# Finding a target mean nearest-neighbour distance within crystals of two elements

We search 12 crystals of two elements for one with a mean nearest-neighbour distance of 2.569 Å to within 0.030 Å. Candidates are calculated one after another using PBE in VASP. As a guide, the known values of the mean atomic mass are listed below for each candidate.

| candidate | structure | mean atomic mass (u) |
|---|---|---|
| Y2O3 | Pbcn | 45.2 |
| AgAs2 | Pa-3 | 85.9 |
| Cu3Pt | Fm-3m | 96.4 |
| NbMn2 | P6_3/mmc | 67.6 |
| MnN | rock salt | 34.5 |
| MgCu2 | I4/mmm | 50.5 |
| AlSb | I-4m2 | 74.4 |
| InAg3 | Cu3Au type | 109.6 |
| Pt2Si | I4/mmm | 139.4 |
| LaTl3 | Cu3Au type | 188.0 |
| AlGa3 | I4/mmm | 59.0 |
| Nb2W | P-3m1 | 123.2 |

Among crystals of two elements, a higher mean atomic mass has mostly gone together with a larger mean nearest-neighbour distance in earlier results, and the choice of candidates is guided by this.

The first candidate is InAg3, with a mean nearest-neighbour distance of 2.995 Å. Since the result is too high, the next candidate should have a lower mean atomic mass. We choose AlGa3, with 59.0 u, and obtain 2.944 Å. This is too high, so a crystal with a lower mean atomic mass comes next: MnN, whose mean atomic mass is 34.5 u. It gives 2.058 Å. A linear estimate from the last two results places the target near a mean atomic mass of 48.6 u. The closest remaining candidate is MgCu2 (50.5 u), which yields 2.589 Å. This crystal matches the target of 2.569 Å within the tolerance and is the one that was looked for.